Locating a wanted formation energy among crystals of space group Cm

For 11 crystals of space group Cm I look for a formation energy of −1.811 eV/atom, allowing 0.100 eV/atom. The formation energy is calculated in CP2K 2026.2 with PBEsol, one candidate after another.

For every candidate I already have the mean atomic mass, as the following table shows.

| candidate | mean atomic mass (u) |
|---|---|
| HfAlGaMoO8 | 41.6 |
| Y2SiGeO7 | 35.5 |
| Ta2NbPO10 | 46.1 |
| Bi3AsTe5Se | 141.9 |
| Si2Ge2Sn | 64.0 |
| NiPt6IrSi8 | 102.9 |
| W3Ge2SnO15 | 50.3 |
| AlGaInP3 | 50.7 |
| AlGa5As3P3 | 57.8 |
| HfGa2MoO8 | 45.2 |
| TiSiN2O | 24.0 |

Among crystals of space group Cm, a higher mean atomic mass has mostly gone with a higher formation energy in earlier results. I let this guide which candidate to try.

For Y2SiGeO7, the first candidate, the result is −2.945 eV/atom. To bring the value up I take Si2Ge2Sn, whose mean atomic mass of 64.0 u is higher. It yields 0.084 eV/atom. On a straight line through the last two results the target lies at a mean atomic mass of about 46.2 u, so I go to Ta2NbPO10, which comes nearest among the rest at 46.1 u. It yields −2.575 eV/atom. Drawing a straight line through the two latest results, I expect the target at a mean atomic mass of roughly 51.2 u. Among those left, AlGaInP3, at 50.7 u, is nearest, and I obtain −0.370 eV/atom. The value exceeds the target. Next comes W3Ge2SnO15, with a lower mean atomic mass of 50.3 u, and it gives −1.805 eV/atom. The search is complete after five runs, since this is the crystal sought.